I used HSE06+D3 in VASP 6.6.1 to find which of 12 crystals that contain titanium reaches a volume per atom of 23.67 Å³. The tolerance was 0.40 Å³, and each run covered one candidate.

Below is the mean atomic mass of each candidate, known before the search.

| candidate | mean atomic mass (u) |
|---|---|
| HfTiS4 (C2/m) | 59.10 |
| TiS2 (CdI2 type) | 37.33 |
| TiS3 (P2_1/m) | 36.01 |
| TiAs2O6F2 (P-3m1) | 30.15 |
| ZrHfTi2S8 (P-1) | 51.83 |
| HfTiS6 (Pm) | 52.34 |
| ZrTiS6 (Pm) | 41.43 |
| HfTiS4 (P-3m1) | 59.10 |
| TiN2O6F2 (P-3m1) | 19.08 |
| ZrTiS4 (C2/m) | 44.56 |
| Hf2TiSe4S2 (C2/m) | 87.21 |
| Hf2TiSe5S (P3m1) | 92.42 |

Earlier results tell us something about crystals that contain titanium. When the mean atomic mass is higher, the volume per atom is mostly larger too. I relied on that.

The first candidate is TiS3. Its volume per atom comes out as 18.45 Å³. The value is too low. Next came HfTiS4 (P-3m1), with a higher mean atomic mass of 59.10 u. That gives 21.06 Å³. A straight line through the last two points suggests a mean atomic mass of about 82.19 u. So I took Hf2TiSe4S2, at 87.21 u, the closest remaining match. That gives 23.54 Å³. This is the one. The search among the crystals stops here.